Using VASP with PBEsol, a series of runs is made to locate the biaxial strain in the (11-20) plane at which the density of NiBi (NiAs type) matches 11.692 g/cm³ to within 0.020 g/cm³. Only the settings -1.6, -0.8, 0, +0.8 and +1.6 % are available for these runs.

The first run, at 0 %, gives 11.783 g/cm³. It is known that stretching a crystal usually lowers its density. With the present value too high, the search therefore moves to +0.8 %, which returns 11.699 g/cm³. That lies within tolerance of the target of 11.692 g/cm³, and the search stops after two runs.